Which of 12 crystals that contain nickel has a degree of spin polarisation near the Fermi level of 76.53 %, within 2.00 %? To answer this, we calculated the degree of spin polarisation near the Fermi level of the candidates one at a time, with r2SCAN in the unnamed code.

As a starting point, the volume per atom of each candidate, obtained in earlier calculations, is given in the table below.

```
candidate	structure	volume per atom (Å³)
CoNi3Cu4	R3m	11.01
Ti4NiRh5	P4/mmm	14.25
Mn5Ni4Pt	P4/mmm	12.94
MnGaNiRh	Pmmm	13.02
Ni4PdPt2	R3m	13.00
MnInNiRh	Pmmm	14.64
HfCoNiSi2	I-4m2	13.33
FeNiH4	Cmmm	6.71
CoNi2Cu2	R3m	10.91
CoNiPd4Sn2	Pmmm	15.09
LiNi8	I4/mmm	10.55
CoNiSn2	Pmma	17.12
```

Earlier results for crystals that contain nickel show that those with a larger volume per atom mostly have a lower degree of spin polarisation near the Fermi level, and this was used to guide the choice of candidates.

The first candidate was Ni4PdPt2, whose degree of spin polarisation near the Fermi level came out as 56.32 %. As that fell short of the target, CoNi2Cu2 followed, a crystal with a smaller volume per atom (10.91 Å³), and it gave 59.88 %. Since the value lay below the target, the next candidate was LiNi8, which has a smaller volume per atom of 10.55 Å³, and its calculation returned 75.54 %. The search therefore stopped with this crystal as the one being looked for.